Finding the right strain along [100] under uniaxial stress for a chosen transverse strain in HfTeSe (P2/m)

The goal is a transverse strain of 0.111 % for HfTeSe (P2/m), give or take 0.020 %. The question is what strain along [100] under uniaxial stress gets there. We use MACE-MPA-0+D3(BJ) calculations in MACE 0.3.16 to find out. Runs were possible at a fixed set of settings only. These were -2.4, -1.2, +1.2 and +2.4 %.

The first run is at -2.4 %. It gives 0.244 %. It is known that a crystal that is stretched in one direction usually shrinks across it. With the value too high, the search turns to +1.2 %. The result there is -0.099 %. A straight line through the last two runs hits the target at about -1.0 %. The nearest available setting is -1.2 %. It gives 0.113 %. The target is reached, and the search ends after three runs.